**Finding a crystal with a given ionisation energy among films with (100) faces**

The target is an ionisation energy of 8.3 eV with a tolerance of 0.1 eV, among 10 films with (100) faces. Calculations use LDA in Quantum ESPRESSO 7.5, one candidate at a time. From earlier calculations, the candidates have the following mean nearest-neighbour distances:

| candidate | crystal structure | film | mean nearest-neighbour distance (Å) |
|---|---|---|---|
| Ga3AsP2(100) | I-4m2 | 7.7 Å | 2.33 |
| Sr2MgWO6(100) | I4/m | 5.5 Å | 1.94 |
| GaAlP2(100) | P-4m2 | 17.3 Å | 2.33 |
| SiO2(100) | P4_12_12 | 7.4 Å | 1.61 |
| AlGaO3(100) | C2/m | 11.5 Å | 1.83 |
| Al2O3(100) | C2/m | 17.0 Å | 1.78 |
| Ga3InO6(100) | – | 12 Å, In at the surface | 1.86 |
| GaIn2P3(100) | Imm2 | 6.0 Å | 2.39 |
| Sc2SeS2(100) | I-4m2 | 5.7 Å | 2.41 |
| SiGeO4(100) | Pmn2_1 | 5.5 Å | 1.70 |

Earlier calculations on films with (100) faces show mean nearest-neighbour distances and ionisation energies mostly moving in opposite directions: a larger mean nearest-neighbour distance tends to come with a lower ionisation energy. The search relies on this.

The first candidate is Sr2MgWO6(100), with an ionisation energy of 5.2 eV.

Since the value falls short of the target, we pick SiGeO4(100), with a smaller mean nearest-neighbour distance of 1.70 Å. Its result is 8.3 eV.

This crystal is the one that was looked for, so the search ends after two runs.